Using PET-OMat-S in UPET 0.3.1, we search for the thickness of a film with (11-20) faces at which the mean nearest-neighbour distance of HfMoCN (P3m1) equals 2.063 Å within 0.002 Å. The settings you can choose from are 4.5, 5.9, 7.4 and 8.9 Å, and nothing in between can be run.

The first run, at 5.9 Å, gives 2.068 Å. That is too high. One run does not show which way to go, so the second run is at 4.5 Å. It gives 2.064 Å. The result is within the tolerance, and the search is finished after two runs.